The 8 point defects in crystals that contain aluminium are searched for a maximum gap near the Fermi level of 5.40 eV, within 0.06 eV, by calculating one candidate at a time with PBE in ABINIT 10.8.3.

Earlier calculations provide the change in volume per atom of every candidate, listed below.

\begin{tabular}{lrrr}
\hline
candidate & crystal structure & defect & change in volume (\%) \\
\hline
AlGa3As2P2 & Pmm2 & 16.7\% Cd & 2.43 \\
Al2O3 & R-3c & Zr-doped, cell of 40 atoms & 3.45 \\
Al2GaInP4 & P-4m2 & 6.25\% Bi & 2.85 \\
GaAlN2 & P3m1 & 12.5\% C & 1.42 \\
ScAlGaN3 & P3m1 & Zr-doped, cell of 24 atoms & 0.93 \\
Al5GaN6 & Cm & 16.7\% C & 2.62 \\
InAlN2 & P3m1 & Ga-doped, cell of 36 atoms & 0.52 \\
Al2GaInN4 & R3m & Sn-doped, cell of 32 atoms & 0.45 \\
\hline
\end{tabular}

The choice is guided by earlier results for point defects in crystals that contain aluminium: where the change in volume per atom is larger, the maximum gap near the Fermi level is mostly larger as well. For GaAlN2 with 12.5% C, the first candidate, the maximum gap near the Fermi level is 1.14 eV. Since the value is too low, the search moves to a larger change in volume per atom: Zr-doped Al2O3 (3.45 %), giving 5.37 eV. This crystal meets the target 5.40 eV within the tolerance and ends the search after two runs.